Mean nearest-neighbour distance among crystals of space group Pmm2 that contain iodine

Which of 8 crystals of space group Pmm2 that contain iodine has a mean nearest-neighbour distance of 2.77 Å, within 0.01 Å? Candidates are calculated one after another with PET-MAD-S 1.6 in UPET 0.3.1. Known values of mean atomic mass for all candidates are listed below.

```
candidate      mean atomic mass (u)
Cs2Pb2IBr2Cl3                 107.3
Cs2Pb2I3Br3                   130.1
KCuAgI3                        98.5
KLiAgI3                        89.1
CaCdAsI                        88.6
Cs2Pb2I3F3                    111.8
CaZnAsI                        76.8
Cs2Pb2I3Cl3                   116.7
```

Among crystals of space group Pmm2 that contain iodine, a higher mean atomic mass has mostly gone with a larger mean nearest-neighbour distance in earlier results, and the search uses this to choose.

1. Starting with CaZnAsI gives 2.67 Å.
2. The value is below the target. A candidate with a higher mean atomic mass, CaCdAsI at 88.6 u, gives 2.77 Å.

This crystal matches the target of 2.77 Å and is the one that was looked for. The search ends after two runs.